One at a time, 10 crystals of space group C2/m are calculated with SevenNet-l3i5 in SevenNet 0.13.0 until one has a formation energy of −2.167 eV/atom, within 0.100 eV/atom. Known values of mean nearest-neighbour distance from earlier calculations:

| candidate | mean nearest-neighbour distance (Å) |
|---|---|
| Co2Rh3Ru | 2.589 |
| La2TeSO2 | 2.427 |
| Mg4ZrTiO8 | 2.011 |
| ScInN2 | 2.286 |
| Ni3Sn4 | 2.611 |
| Sc3AlN4 | 2.170 |
| Nb2O5 | 1.878 |
| Ca2Ge3O8 | 1.966 |
| Ba2LaTaO6 | 2.203 |
| Sc2AlGa3N6 | 2.098 |

For crystals of space group C2/m, earlier results link a larger mean nearest-neighbour distance to a higher formation energy in most cases, which guides the choice of candidate. The search starts with Sc2AlGa3N6: −0.855 eV/atom. The value is too high, so Nb2O5 is tried next for its smaller mean nearest-neighbour distance of 1.878 Å. It gives −2.456 eV/atom. A linear estimate from the last two results points to a mean nearest-neighbour distance of about 1.918 Å. The nearest remaining candidate is Ca2Ge3O8, at 1.966 Å, which gives −2.164 eV/atom. This is the crystal that was looked for, and the search ends.